We seek the biaxial strain in the (001) plane at which Mg2GeS2O2 (Cm) has a mean nearest-neighbour distance of 2.0155 Å (tolerance 0.0007 Å). The mean nearest-neighbour distance is calculated with PBEsol, using VASP 6.6.1. Calculations can only be run at the following settings: -1.2, 0, +1.2 and +2.4 %.

Run 1 at 0 %: 2.0110 Å. The value so far is too low. Since stretching a crystal usually moves its atoms apart, the next setting to try is +1.2 %, which gives 2.0158 Å. That lies within the tolerance, and the search is complete after two runs. Interpolation between the runs puts the exact value of 2.0155 Å at about +1.12 %.